### Controlling the minimum optical phonon frequency of In2Au (antifluorite) through the biaxial strain in the (111) plane

We searched for the biaxial strain in the (111) plane that brought the minimum optical phonon frequency of In2Au (antifluorite) to 116.4 cm⁻¹, within 0.7 cm⁻¹, using PBEsol calculations performed with the unnamed code. The grid of settings comprised 0, +1, +2 and +3 % only.

A first calculation was made at +3 % and gave 102.9 cm⁻¹. The starting run was made at the end of the available range, and its value was too low. Only settings on one side were left, and +2 % was tried next. It gave 109.1 cm⁻¹. The straight line through the previous two runs crossed the target at about +0.8 %. At +1 %, the setting nearest to this, the value was 113.7 cm⁻¹. A linear estimate from the last two runs placed the target near +0.4 %, so the next run was made at 0 %, the closest available setting. It gave 116.4 cm⁻¹. The result met the target of 116.4 cm⁻¹ within the tolerance, so no further runs were made.